Which of 10 films that contain lithium has an electron affinity of 1.864 eV, within 0.090 eV? To find out, I calculated the electron affinity for one candidate at a time. I used PBE+D3 in CP2K. Before these calculations, all structures were relaxed with PBE. We begin with known values. The following table gives the band gap of each candidate from earlier calculations.

```
candidate,crystal structure,film,band gap (eV)
Li4SiGeS6(010),Cm,5.9 Å,2.39
Na3Li3Sb2(11-20),P3m1,10.1 Å,0.70
Cs2LiCl3(110),Cmcm,4.2 Å,4.53
Li2O(111),antifluorite,10.7 Å,3.31
Li3P(11-20),P6_3/mmc,6.3 Å,0.92
CsLiBr2(100),P4/nmm,13.1 Å,4.15
LiCuO(110),I4/mmm,12.0 Å,1.52
NaLiAl2S4(11-20),P3m1,9.6 Å,2.23
LiMgH3(11-20),R3c,5.0 Å,3.13
LiGaAsI(11-20),R3m,12.4 Å,1.09
```

We use a trend to guide the search. For films that contain lithium, earlier results link a larger band gap to a smaller electron affinity in most cases.

The first candidate is Li3P(11-20). Its electron affinity comes out as 3.273 eV. The last result is above the target. So I looked for a larger band gap. LiMgH3(11-20) has a band gap of 3.13 eV and gives 2.227 eV. I drew a straight line through the last two results. It meets the target at a band gap of roughly 3.90 eV. CsLiBr2(100) is nearest to this, with 4.15 eV, and gives 1.831 eV. This crystal meets the target. No further candidates need to be checked.